A search among crystals of space group P3m1 for a given mean nearest-neighbour distance

Which of 15 crystals of space group P3m1 has a mean nearest-neighbour distance of 2.488 Å, within 0.030 Å? To find out, we calculate the mean nearest-neighbour distance for one candidate after another with SevenNet-0 in SevenNet 0.13.0. The mean atomic mass is already known for every candidate and is listed below.

| candidate | mean atomic mass (u) |
|---|---|
| AlBN2 | 16.45 |
| Fe2Co5Pt3 | 99.16 |
| Zn3HgSe2S2 | 77.35 |
| TiCoNiSi6 | 37.11 |
| GaIn3N4 | 58.78 |
| CoNi2Pt2Si4 | 75.42 |
| Zr4Hf2CO5 | 67.82 |
| Si3C | 24.07 |
| ZnCd3Te2Se2 | 101.97 |
| Al3Sb2As | 66.56 |
| Si4Ge3C | 42.78 |
| AlCo3Cu4 | 57.25 |
| TiWC | 81.24 |
| LaAlO3 | 42.78 |
| WSi2C3 | 46.01 |

For crystals of space group P3m1, earlier results suggest that the mean atomic mass and the mean nearest-neighbour distance mostly rise together, so those with a higher mean atomic mass tend to have a larger mean nearest-neighbour distance. This guides the choice. The search begins with LaAlO3, at 2.032 Å. Below target. The next choice is TiWC, with a higher mean atomic mass of 81.24 u. Its result is 2.110 Å. Because the result is too low, we choose ZnCd3Te2Se2 next, whose mean atomic mass of 101.97 u is higher. Its value is 2.679 Å. Fitting a straight line through the two most recent results gives a mean atomic mass of about 95.01 u, and the nearest remaining candidate, Fe2Co5Pt3 at 99.16 u, yields 2.498 Å. With this result the search is complete, as this crystal is the one we set out to find.